**Finding a target elastic constant C11 among crystals that contain aluminium**

Which of 8 crystals that contain aluminium has an elastic constant C11 of 250.45 GPa, within 6.00 GPa? We calculate the elastic constant C11 with PBE in CP2K, one candidate at a time. Each candidate already has a calculated volume per atom. The values are these:

\begin{tabular}{lr}
\hline
candidate & volume per atom (Å³) \\
\hline
AlIn3Sb2P2 (R3m) & 29.938 \\
Al4P2S3 (P-6m2) & 19.085 \\
Ti3AlGe (Pm-3m) & 20.486 \\
Al2GaSbP2 (P3m1) & 23.942 \\
TaMnAlRh (F-43m) & 14.128 \\
AlAs (wurtzite) & 23.593 \\
AlBSb2 (R3m) & 24.437 \\
InAlN2 (P3m1) & 13.349 \\
\hline
\end{tabular}

Earlier results on crystals that contain aluminium guide the selection. Where the volume per atom is larger, the elastic constant C11 is mostly lower.

1. The search begins with AlBSb2, whose elastic constant C11 is 112.98 GPa.
2. The result falls short of the target. We move to a smaller volume per atom and pick Al4P2S3 (19.085 Å³), which gives 151.47 GPa.
3. Since the value is too low, we choose InAlN2, whose volume per atom is smaller at 13.349 Å³. Its result is 246.58 GPa.

This crystal meets the target of 250.45 GPa. The search ends after three runs.